Task: find the biaxial strain in the (0001) plane at which the minimum optical phonon frequency of Al2PN (R3m) reaches 149 cm⁻¹, within 3 cm⁻¹. Calculations with PET-OMat-S+D3(BJ) in UPET 0.3.1 answer this. Calculations can be set up at -2, -1, 0, +1 and +2 % and at no other settings.

Run 1 is at 0 %: 161 cm⁻¹. This is too high, and one run does not show which direction lowers it. A second run at -2 % gives 197 cm⁻¹.

From a straight line through the last two points, the target lies near +0.7 %. At +1 %, the nearest setting, the result is 150 cm⁻¹. That meets the target within the tolerance. The search stops here after three runs.